Which biaxial strain in the (0001) plane yields a volume per atom of 9.62 Å³ (within 0.02 Å³) for ZnBeO2 (P3m1)? We answer with PBE calculations in VASP 6.6.1. Only -1.5, -0.75, 0, +0.75 and +1.5 % are available as settings for the runs.

The first run, at 0 %, gives 9.58 Å³. We know that stretching a crystal usually gives it more volume. With the current value too low, this points to +1.5 %, which yields 9.79 Å³. Between 0 % and +1.5 % the value crosses the target, so we pick +0.75 %. The result is 9.69 Å³. The search ends without a match. Settings 0 % and +0.75 % lie next to each other and enclose the target 9.62 Å³, yet both miss the tolerance. We report 0 % as the closest, at 9.58 Å³, and estimate by linear interpolation that the target corresponds to about +0.27 %.

Here are all the runs from the steps above, listed in the order in which they run.

| strain (%) | volume per atom (Å³) |
|---|---|
| 0 | 9.58 |
| 1.5 | 9.79 |
| 0.75 | 9.69 |